Which of the 13 crystals that contain scandium has an effective hole mass within 0.070 mₑ of 1.194 mₑ? I calculated the candidates in turn with PBE, using CP2K. These values refer to structures relaxed beforehand with PBEsol. For each candidate, the minimum direct gap from earlier calculations is as follows.

<table>
<tr><th>candidate</th><th>structure</th><th>minimum direct gap (eV)</th></tr>
<tr><td>Sc3Al2GaN6</td><td>Cm</td><td>2.861</td></tr>
<tr><td>Sc6AlGaN8</td><td>P3m1</td><td>1.214</td></tr>
<tr><td>Y2ScInN4</td><td>R-3m</td><td>1.482</td></tr>
<tr><td>Sc4InN5</td><td>C2/m</td><td>1.349</td></tr>
<tr><td>Sc2Al2InN5</td><td>R-3m</td><td>2.327</td></tr>
<tr><td>ScInSiGeO7</td><td>P1</td><td>3.384</td></tr>
<tr><td>YSc2AlN4</td><td>Pm</td><td>2.075</td></tr>
<tr><td>KScTi2O6</td><td>Pmm2</td><td>3.136</td></tr>
<tr><td>Sc2AlInN4</td><td>R-3m</td><td>2.111</td></tr>
<tr><td>LaSc2BiO6</td><td>R3</td><td>2.954</td></tr>
<tr><td>Y2ScInN4</td><td>Cm</td><td>1.351</td></tr>
<tr><td>LuScInN3</td><td>Imm2</td><td>1.534</td></tr>
<tr><td>ScAl3Ga2N6</td><td>Cm</td><td>3.166</td></tr>
</table>

Among crystals that contain scandium, a larger minimum direct gap has generally gone together with a larger effective hole mass in earlier results. The selection here is guided accordingly.

For the first candidate, ScAl3Ga2N6, the effective hole mass comes out as 1.599 mₑ. That is too high, so the next candidate should have a smaller minimum direct gap: Sc3Al2GaN6, at 2.861 eV. It gave 1.524 mₑ. A linear estimate from the last two points places the target near a minimum direct gap of 1.519 eV. The closest remaining candidate is LuScInN3, at 1.534 eV, which yielded 0.626 mₑ. Draw a straight line through the last two points. It reaches the target at a minimum direct gap of roughly 2.373 eV. Sc2Al2InN5, at 2.327 eV, is the closest match left. It gives 0.653 mₑ. I have to report that the search did not turn up the crystal. From the data collected so far, and following the selection rule, its minimum direct gap ought to lie between 2.327 eV and 2.861 eV. No candidate that has not yet been tried sits in that window. For reference, the closest result was 1.524 mₑ for Sc3Al2GaN6.